Calculations with vdW-DF3-opt1 in Quantum ESPRESSO are used to find the biaxial strain in the (10-10) plane at which the volume per atom of ZnTe (wurtzite) comes to 29.020 Å³, within 0.080 Å³. For this question the available settings are -2.4, -1.2, 0, +1.2 and +2.4 %. No other values can be computed.

A first run is made at 0 %. It gives 28.179 Å³. Here the value is too low, and stretching a crystal usually gives it more volume. This points to +1.2 % as the next setting, which yields 28.595 Å³. Drawing a straight line through the two latest points puts the target at roughly +2.4 %. At +2.4 %, the nearest available setting, the result is 29.023 Å³. This is close enough to the target to fall within the tolerance, and the search finishes with three runs.